Screening crystals of space group R3 for a target band gap

Among 12 crystals of space group R3, which reaches a band gap of 1.416 eV to within 0.200 eV? Quantum ESPRESSO 7.5 calculations with PBE, one candidate at a time, will tell. All crystal structures had been relaxed with PBEsol before these calculations. For all candidates, the mean atomic mass is known in advance:

| candidate | mean atomic mass (u) |
|---|---|
| Al3InO6 | 29.2 |
| Na4I3BrO12 | 37.2 |
| ScAlIn2O6 | 39.8 |
| ZrZn2SiO6 | 34.6 |
| Ni3TeO6 | 40.0 |
| Al4Ni3Pt | 59.9 |
| MgZnSn2O6 | 42.3 |
| Sc3BiO6 | 44.0 |
| KLiBi2O6 | 56.0 |
| MgHgSi2O6 | 37.7 |
| Ta3MoSe6 | 111.3 |
| TaCr3Si4 | 56.2 |

Earlier results for crystals of space group R3 show that those with a higher mean atomic mass mostly have a smaller band gap. This guides the choice of candidates.

The first candidate is Sc3BiO6, with a band gap of 3.080 eV. The value exceeds the target, so the next candidate has a higher mean atomic mass. Al4Ni3Pt, at 59.9 u, gives 0.000 eV. The linear estimate is a mean atomic mass of about 52.6 u. Of the remaining candidates, KLiBi2O6 comes closest with 56.0 u, and it gives 0.316 eV. The search stops here. To reach the target of 1.416 eV, the crystal should have a mean atomic mass between 44.0 u and 56.0 u. No untried candidate lies in this window. The nearest value came from KLiBi2O6: 0.316 eV.